Our task is to find, among 12 single layers that contain sulfur, a crystal whose minimum direct gap equals 2.57 eV within 0.08 eV. Calculations with r2SCAN in VASP are carried out for one candidate at a time.

Earlier work has established the mean nearest-neighbour distance of all candidates. The values are as follows.

| candidate | mean nearest-neighbour distance (Å) |
|---|---|
| Sn3TeSeS4 | 2.6207 |
| GeSnSe3S | 2.5463 |
| Hf3Te2Se3S | 2.6698 |
| NbS2Br2 | 2.3936 |
| HfSn2Se3S3 | 2.5872 |
| ScGe2SbS5 | 2.6348 |
| PbPS3 | 2.2238 |
| HfS2 | 2.5410 |
| In3TeSeS | 2.6272 |
| GeSb2S4 | 2.6416 |
| ReMoS4 | 2.3850 |
| Ga4Se3S | 2.4132 |

Earlier results for single layers that contain sulfur show that those with a larger mean nearest-neighbour distance mostly have a smaller minimum direct gap. This guides the choice of the next candidate.

The search starts at In3TeSeS, whose calculated minimum direct gap is 1.96 eV. This is too low, so a crystal with a smaller mean nearest-neighbour distance is taken next: HfS2, with a mean nearest-neighbour distance of 2.5410 Å. It gives 2.44 eV. The result falls short of the target. We therefore turn to Ga4Se3S, whose mean nearest-neighbour distance is smaller at 2.4132 Å, and obtain 2.57 eV. This meets the requirement, and the search is complete after three runs.